Question: at which biaxial strain in the (100) plane does the mean nearest-neighbour distance of HfNiGe2 (Pmn2_1) reach 2.4662 Å, within 0.0010 Å? Calculations with PET-OMAD-S in UPET answer it. Runs are possible only at -3, -1.5, 0, +1.5 and +3 %.

At 0 %, the first result is 2.4688 Å. This exceeds the target, but one result cannot say which way to move. A second run at +3 % gives 2.4598 Å. By a straight line through the two latest runs, the target falls at about +0.9 %. The closest setting, +1.5 %, yields 2.4632 Å. 0 % and +1.5 % sit next to each other in the list of settings. Their results enclose 2.4662 Å, but each misses it by more than the tolerance. The search stops here with 0 % as the closest, at 2.4688 Å. A straight line between the two points crosses the target near +0.7 %.